The band gap of AlGa4As4P (Imm2) as a function of share of Ga replaced by In: locating a target value

The question is at which share of Ga replaced by In the band gap of AlGa4As4P (Imm2) reaches 0.491 eV, within 0.030 eV. We answer it with PBEsol calculations in VASP. No settings other than 0, 25, 50 and 75 % can be used for a run.

Run 1 is made at 50 %. Result: 0.363 eV. That is too low. With one run we cannot tell which way to go, so a second run is made at 25 %. It gives 0.500 eV. The result is within the tolerance, which completes the search. In total we made two runs. An interpolation between the runs places the exact value of 0.491 eV at about 26.6 %.